This search looked among 14 films with (11-20) faces that contain arsenic for one with an ionisation energy of 5.61 eV, within 0.03 eV. Candidates were calculated one after another using LAK in VASP. Relaxed structures were taken from prior PBE calculations. The table below lists the band gap of the candidates, taken from earlier calculations.

```
candidate	crystal structure	film	band gap (eV)
Al3Ga2As5(11-20)	R3m	8.1 Å	1.61
B2SbAs(11-20)	P3m1	3.6 Å	1.22
Al5B5Sb2As8(11-20)	–	9 Å, Sb at the surface	0.77
Ga3SbAs2(11-20)	P3m1	8.4 Å	1.24
AlInAsP(11-20)	R3m	8.2 Å	1.84
Al2SbAs(11-20)	R3m	4.2 Å	2.06
GaInSbAs(11-20)	R3m	8.8 Å	1.17
Al5SbAs3P(11-20)	R3m	8.2 Å	1.38
Al2GaSb2As(11-20)	P3m1	4.3 Å	1.82
Al2AsP(11-20)	P3m1	11.9 Å	2.21
Ga2SbAs(11-20)	P3m1	10.6 Å	1.08
AlInAs2(11-20)	R3m	8.4 Å	1.71
Al5AsP4(11-20)	R3m	7.9 Å	1.93
AlBAs2(11-20)	–	9 Å, As at the surface	0.85
```

The choice of the next candidate was guided by earlier results for films with (11-20) faces that contain arsenic: in these, a larger band gap was mostly found together with a higher ionisation energy.

1. First, Al3Ga2As5(11-20) was calculated, giving 5.52 eV.
2. The result was below the target, and the next candidate was chosen with a larger band gap. This was AlInAs2(11-20) (1.71 eV), which gave 5.47 eV.
3. Contrary to the rule of thumb, AlInAs2(11-20) took the value further from the target. The band gap alone did not decide the outcome, and the search went on. To raise the value, a larger band gap was needed. Al5AsP4(11-20), with a band gap of 1.93 eV, came next and gave 6.04 eV.
4. From the last two results, a straight line pointed to a band gap of about 1.76 eV. The remaining crystal closest to this was Al2GaSb2As(11-20), with 1.82 eV. Its result was 5.35 eV.
5. The straight line through the two latest results met the target at a band gap of about 1.86 eV, and AlInAsP(11-20), at 1.84 eV, was the nearest candidate left. It gave 5.62 eV.

This crystal satisfied the target within the tolerance, and no further candidates were checked.